Ag (fcc): finding the pressure that gives a target volume per atom

The question addressed by these PBEsol calculations in Quantum ESPRESSO is at which pressure the volume per atom of Ag (fcc) equals 15.96 Å³, within a tolerance of 0.06 Å³. Only the settings 0, 3, 6, 9 and 12 GPa were available for the runs.

Starting from 3 GPa, the first result is 16.30 Å³. At this point the result is too high. It is known that pressure lowers the volume per atom. This points the search toward 6 GPa, where the value is 15.96 Å³. The result lies within the tolerance, and the search is complete after two runs.